One of 11 crystals of four elements is wanted whose density is 6.322 g/cm³ within 0.200 g/cm³. The density comes from PBE runs in GPAW, one crystal per run.

The table gives the known mean atomic mass of every candidate.

| candidate | mean atomic mass (u) |
|---|---|
| Zr3HfSi2Ge2 (Pm) | 81.7 |
| Au3Bi2PS6 (P-3m1) | 102.7 |
| CsLaIrO4 (I4mm) | 75.4 |
| Ta2VCN2 (P3m1) | 75.5 |
| HfTi3Si3Ge (Pm) | 59.9 |
| HfTaCN (P4/mmm) | 96.4 |
| Co3W3Si2Ge (P-62m) | 95.2 |
| Hf3P2SeS2 (Amm2) | 92.6 |
| Pb4TeSe2S (Pmmm) | 143.3 |
| ZrHfGe2O8 (I-4) | 45.2 |
| NbPb2SbO6 (Amm2) | 72.5 |

In earlier results for crystals of four elements, mean atomic masses and densities mostly rise together: a higher mean atomic mass, a higher density. The selection follows this trend.

We start with CsLaIrO4 and obtain 8.213 g/cm³. Since that is too high, HfTi3Si3Ge, with a lower mean atomic mass of 59.9 u, is next. Result: 6.258 g/cm³. This crystal matches the target value 6.322 g/cm³, so the search stops after two runs.